The search seeks, among 9 crystals of the Cu3Au type that contain palladium, one with a Debye temperature of 247 K to within 6 K, calculating each candidate in turn with PET-OMat-S in UPET 0.3.1. Earlier calculations provide the mean nearest-neighbour distance for every candidate, as shown below.

```
candidate  mean nearest-neighbour distance (Å)
PdPt3                                     2.80
Pd3Pt                                     2.79
CuPd3                                     2.74
NiPd3                                     2.72
FePd3                                     2.75
PdRh3                                     2.73
PdIr3                                     2.75
PdRu3                                     2.71
MgPd3                                     2.81
```

In earlier results for crystals of the Cu3Au type that contain palladium, those with a larger mean nearest-neighbour distance mostly showed a lower Debye temperature. Candidates are chosen with this in mind.

For FePd3, the first candidate, the Debye temperature comes out as 338 K.

To lower the result, PdPt3, with a larger mean nearest-neighbour distance of 2.80 Å, is calculated next: 203 K.

The last two results, joined by a straight line, point to a mean nearest-neighbour distance near 2.78 Å. Among those left, Pd3Pt at 2.79 Å is closest, and it gives 243 K.

It is thus the crystal sought, found after three runs.